Among 9 films that contain sulfur, we look for one whose ionisation energy is 6.08 eV, give or take 0.06 eV, using PBE in Quantum ESPRESSO to calculate one candidate after another. Earlier calculations supply one number per candidate, the band gap:

```
candidate       crystal structure                   film  band gap (eV)
Zn4CdTe4S(100)               Imm2                  6.5 Å           1.75
Cd2SeS(10-10)                   –  8 Å, S at the surface           1.47
SnS2(001)                   Fd-3m                  7.9 Å           0.94
Pb6SeS5(110)                 P2/m                 11.1 Å           0.87
ZnS(110)              zinc blende                 11.6 Å           2.29
In2TeS(100)                Pmn2_1                  8.5 Å           1.16
GaCuSeS(010)                   Cc                 11.7 Å           0.98
SnPbSeS(11-20)                R3m                 12.8 Å           0.93
LaCuSO(100)                P4/nmm                  6.0 Å           0.89
```

Within films that contain sulfur, earlier results link a larger band gap to a higher ionisation energy in most cases. That link steers the choice.

First up is Cd2SeS(10-10), which gives 5.95 eV.

The value is below the target, so the next choice is Zn4CdTe4S(100), with a larger band gap of 1.75 eV, and it gives 5.42 eV.

Contrary to the rule of thumb, Zn4CdTe4S(100) lands further from the target, a sign that band gap alone does not decide the outcome. We go on. Since the result is too low, the search turns to ZnS(110), whose band gap is larger at 2.29 eV. Its result is 6.08 eV.

That is close enough to the target to end the search, after three runs, with this crystal.